# Share of Se replaced by S as a handle on the longitudinal speed of sound of PbSe (rock salt)

So, for PbSe (rock salt), we're looking for the share of Se replaced by S where the longitudinal speed of sound comes out at 3.189 km/s, within 0.020 km/s. Each run is a PET-OMAD-S calculation in UPET. Our options for the calculation are 0, 25, 50, 75 and 100 %. Any answer has to be one of these.

At 100 %, the first calculation comes out at 3.354 km/s.

Look at where we started: an end of the range, and the value was already too high. Only one direction is left, so we go to 50 %, which gives 3.183 km/s.

This one meets the target, since 50 % gives 3.183 km/s, and we needed two runs to get there.